Target: a volume per atom of 23.8 Å³ for Mn3CdTe4 (P-3m1), within 0.1 Å³. Setting: pressure. Method: PBE in VASP 6.6.1. Calculations are available only at 0, 1.5, 3, 4.5 and 6 GPa.

A first run at 0 GPa yields 25.2 Å³. So far the value is too high. The next setting is 1.5 GPa, chosen because pressure lowers the volume per atom. It gives 24.4 Å³. Drawing a straight line through the last two results points to about 2.6 GPa. At the nearest setting, 3 GPa, the result is 23.8 Å³. The tolerance is met, and the search ends here.

The table below lists all runs in the order in which they were made.

```
pressure (GPa),volume per atom (Å³)
0,25.2
1.5,24.4
3,23.8
```